# Log: screening films with (100) faces by surface energy

Using CHGNet 0.3.0+D3(BJ) in the chgnet package, I compute the surface energy of one candidate after another among 15 films with (100) faces until one is at 0.9 J/m² to within 0.1 J/m².

Here is the mean nearest-neighbour distance of each candidate, as known from earlier work:

```
candidate      crystal structure    film  mean nearest-neighbour distance (Å)
HfSiSe(100)               P4/nmm   5.3 Å                               2.6003
YSc2InN4(100)              I-4m2   6.9 Å                               2.2245
MgZnO2(100)               Pmn2_1   6.6 Å                               1.9332
HfGeO4(100)                 Cmmm   9.8 Å                               1.9139
ScInO3(100)                 C2/m   5.8 Å                               2.1094
LuTiClO3(100)               C2/m   9.5 Å                               2.0372
MgSiN2(100)               Pna2_1   8.0 Å                               1.7831
Sr2NiWO6(100)               I4/m   8.4 Å                               2.0006
SrTiO3(100)               I4/mcm   8.2 Å                               2.0102
GeSnO4(100)              P-42_1m   9.2 Å                               1.9057
SiGeO4(100)                 Cmmm  12.3 Å                               1.7782
Al4GaAs5(100)               Imm2   4.0 Å                               2.3973
Si2GeN4(100)              P2_1/m  13.5 Å                               1.7381
Ag2Se(100)            P2_12_12_1   6.7 Å                               2.6501
Sc2InN3(100)                C2/m   9.6 Å                               2.1475
```

Previous results for films with (100) faces link a larger mean nearest-neighbour distance with a lower surface energy in most cases, and I choose the next candidate with that in mind.

The first candidate is Ag2Se(100), and its surface energy comes out as 0.5 J/m². The result is below the target, so I picked Al4GaAs5(100), with a smaller mean nearest-neighbour distance of 2.3973 Å. Result: 0.7 J/m². Linear estimate: mean nearest-neighbour distance about 2.1445 Å. Nearest remaining: Sc2InN3(100), 2.1475 Å. Result: 1.5 J/m². Above target. Next candidate: YSc2InN4(100), mean nearest-neighbour distance 2.2245 Å, which is larger. It gives 0.9 J/m². This is within tolerance, so the search ends here after four runs.